## Determination of the pressure at which Cd2PF (R-3m) attains a prescribed volume per atom

For Cd2PF (R-3m), the pressure is sought at which the volume per atom amounts to 15.665 Å³, with a tolerance of 0.100 Å³. Calculations with PBEsol in VASP serve to find it. The settings open to calculation are restricted to 0, 2.5, 5 and 10 GPa.

The first run, at 0 GPa, gives 17.611 Å³. The value obtained so far is too high. Since pressure lowers the volume per atom, the next run is made at 5 GPa, which gives 15.343 Å³. With the target enclosed by the runs at 0 GPa and 5 GPa, the intermediate setting 2.5 GPa is chosen next. It gives 15.714 Å³. This is within the tolerance, and the search ends. By interpolation between the calculated points, exactly 15.665 Å³ would be obtained at about 2.83 GPa.